# Adjustment of the volume per atom of Al3Pt2 (P-3m1) through the strain along [0001] under uniaxial stress

For Al3Pt2 (P-3m1), the strain along [0001] under uniaxial stress is sought at which a volume per atom of 15.728 Å³ is obtained, with a tolerance of 0.020 Å³. All runs were carried out with HSE06 in VASP. Runs can be carried out at -2.4, -1.2, 0, +1.2 and +2.4 % and at no other settings.

Starting at 0 %, the calculation yields 15.892 Å³. The last value was found to be too high. This points to the side of -1.2 %, because stretching a crystal usually gives it more volume, and a value of 15.804 Å³ was obtained with that setting. A linear estimate from the last two runs places the target at about -2.2 %. The calculation is therefore performed at -2.4 %, the closest available setting, and yields 15.716 Å³. The result therefore agrees with the target of 15.728 Å³ within the tolerance, so no further runs were made. In total, three runs were required.